## Finding the crystal among magnesium-doped crystals with the wanted change in volume per atom

The aim here is to find, among 12 magnesium-doped crystals, one with a change in volume per atom of -1.949 % to within 0.100 %. Each candidate gets its own r2SCAN+rVV10 calculation in the unnamed plane-wave code, one after the other.

We already have the distance to the site's neighbours for all candidates from earlier work, as follows.

```
candidate   crystal structure                      defect  mean distance to neighbours (Å)
HgSe                   P3_221  Mg-doped, cell of 24 atoms                            2.576
Bi4Sb2Te8S               C2/m  Mg-doped, cell of 30 atoms                            2.911
PbS                 rock salt  Mg-doped, cell of 32 atoms                            2.757
ScAl2In3N6               P31m  Mg-doped, cell of 36 atoms                            2.060
Si2Sn                    P3m1  Mg-doped, cell of 48 atoms                            2.602
InAg6Sn                  Pmm2  Mg-doped, cell of 32 atoms                            2.979
LiNiCu2                P4/mmm  Mg-doped, cell of 32 atoms                            2.548
InSe                      R3m  Mg-doped, cell of 28 atoms                            2.744
PbTiO3                   P4mm  Mg-doped, cell of 40 atoms                            2.026
Si5Sn                    P3m1  Mg-doped, cell of 24 atoms                            2.617
Ga2In6As7P                 Pm  Mg-doped, cell of 32 atoms                            2.575
Ga3InP4                  Amm2  Mg-doped, cell of 32 atoms                            2.454
```

Previous calculations on magnesium-doped crystals show a pattern: where the distance to the site's neighbours is larger, the change in volume per atom is mostly smaller. This steers our choice.

Starting with Mg-doped Si2Sn, we get a change in volume per atom of 0.966 %.

To bring the value down to the target, we chose a crystal with a larger distance to the site's neighbours, namely Mg-doped Bi4Sb2Te8S at 2.911 Å. The result is -2.198 %.

Since we fell short, the next candidate is Mg-doped PbS, whose distance to the site's neighbours is smaller at 2.757 Å. It comes out at -1.887 %.

This is the one we were looking for, found after three runs.